## Share of Ga replaced by Al as a control parameter for the volume per atom of GaAs (zinc blende)

We want to find the share of Ga replaced by Al at which GaAs (zinc blende) has a volume per atom of 22.790 Å³, to within 0.009 Å³. The calculations are done with PET-OMAD-S in UPET. For this question, only the settings 0, 25, 50, 75 and 100 % are open to us in the runs.

The first run, at 50 %, gives 22.837 Å³. That is too high. With one run we cannot tell which way to go, so a second run is made at 0 %. It gives 22.716 Å³.

From a linear estimate through the two most recent runs, the target should lie at about 31 %. The next run is at 25 %, the nearest available setting, and gives 22.785 Å³. Since this value is within the tolerance, we stop here, after three runs.